We calculate the minimum direct gap of NbBiC2 (P6_3mc) with r2SCAN+D3(BJ)-ATM in the unnamed code at several values of the pressure, and stop when it reaches 1.23 eV within 0.01 eV. We restrict the search to 0, 0.5, 1 and 2 GPa, since the setup allows runs at these settings only.

Our first run uses 0 GPa and returns 1.43 eV.
At the outermost setting the first run gives a value that is too high. The remaining candidates all lie on one side, and the next run, with 0.5 GPa, gives 1.37 eV.
A linear estimate from the last two runs puts the target near 1.67 GPa. We run the nearest available setting, 2 GPa, and get 1.23 eV.
That meets the tolerance, and the search for 1.23 eV ends here.